Protocol: setting the band gap of SnSiO4 (P2_1/c) through the strain along [100] under uniaxial stress

At which strain along [100] under uniaxial stress does the band gap of SnSiO4 (P2_1/c) reach 3.88 eV, within 0.01 eV? This is answered by calculations with HSE06@PBE in GPAW 26.7.0. All calculations start from structures that were relaxed earlier with PBEsol. The possible settings for a run are limited to -1, 0, +1 and +2 %, so the answer has to be found among these values.

We begin at −1 %, which yields 4.04 eV. The value obtained at the extreme setting used first is too high. This leaves only the settings on one side to be examined, beginning with 0 %, for which the calculation gives 3.98 eV. The last two runs, joined by a straight line, point to roughly +1.7 %. The closest setting that can be used is +2 %, and it yields 3.87 eV. The result lies close enough to the target of 3.88 eV, and the search stops after three runs.